Picking a crystal by its shear modulus from crystals of three elements

Task: among 13 crystals of three elements, find one with a shear modulus of 235.81 GPa ± 4.00 GPa. Each candidate is calculated separately with PBEsol in VASP 6.6.1. Table: volume per atom of each candidate, from earlier calculations.

```json
[
  {"candidate": "B4AsN3", "structure": "P-43m", "volume per atom (Å³)": 7.7},
  {"candidate": "Zn4TeS3", "structure": "Amm2", "volume per atom (Å³)": 21.3},
  {"candidate": "SiSnC2", "structure": "P-4m2", "volume per atom (Å³)": 12.9},
  {"candidate": "RbLuSe2", "structure": "R-3m", "volume per atom (Å³)": 28.5},
  {"candidate": "Cu3AgBr4", "structure": "P-43m", "volume per atom (Å³)": 23.4},
  {"candidate": "Ta3NbP4", "structure": "C2", "volume per atom (Å³)": 15.5},
  {"candidate": "ZnNi2Ge", "structure": "Heusler", "volume per atom (Å³)": 11.7},
  {"candidate": "AlAgSe2", "structure": "I-42d", "volume per atom (Å³)": 24.1},
  {"candidate": "TaAl2Rh", "structure": "P4/mmm", "volume per atom (Å³)": 15.0},
  {"candidate": "AlGaCo2", "structure": "Heusler", "volume per atom (Å³)": 11.3},
  {"candidate": "MgZn5Te6", "structure": "P3m1", "volume per atom (Å³)": 28.8},
  {"candidate": "Ba3MgO4", "structure": "Pm-3m", "volume per atom (Å³)": 18.7},
  {"candidate": "TiPdSi2", "structure": "Pmmm", "volume per atom (Å³)": 13.8}
]
```

The volume per atom serves as a guide here, since earlier results for crystals of three elements show that a larger volume per atom mostly comes with a lower shear modulus.

First run: Ba3MgO4, giving 42.35 GPa. Too low, so next comes a crystal with a smaller volume per atom: B4AsN3, at 7.7 Å³. It gives 236.72 GPa. This crystal matches the target value 235.81 GPa, so the search stops after two runs.